Determination of the thickness of a film with (0001) faces at which Ti (P6/mmm) attains a target density of states near the Fermi level

The question addressed here was at which thickness of a film with (0001) faces the density of states near the Fermi level of Ti (P6/mmm) would equal 1.289 states/eV per atom to within 0.050 states/eV per atom. It was answered with PBEsol calculations in CP2K. The grid of settings comprised 3.7, 6.5, 9.3 and 12.1 Å only.

Starting at 12.1 Å, we obtained 0.939 states/eV per atom. Since the result from the extreme setting used first was too low, all remaining candidates lay on one side of it. The run with 9.3 Å followed and yielded 1.051 states/eV per atom. The value had moved towards the target without reaching it, so the search continued in the same direction at 6.5 Å, giving 1.262 states/eV per atom. The result met the target of 1.289 states/eV per atom within the tolerance, so no further runs were made.

The following table summarizes every run carried out for this section, in chronological order.

<table>
<tr><th>thickness (Å)</th><th>DOS within 0.2 eV of the Fermi level (states/eV per atom)</th></tr>
<tr><td>12.1</td><td>0.939</td></tr>
<tr><td>9.3</td><td>1.051</td></tr>
<tr><td>6.5</td><td>1.262</td></tr>
</table>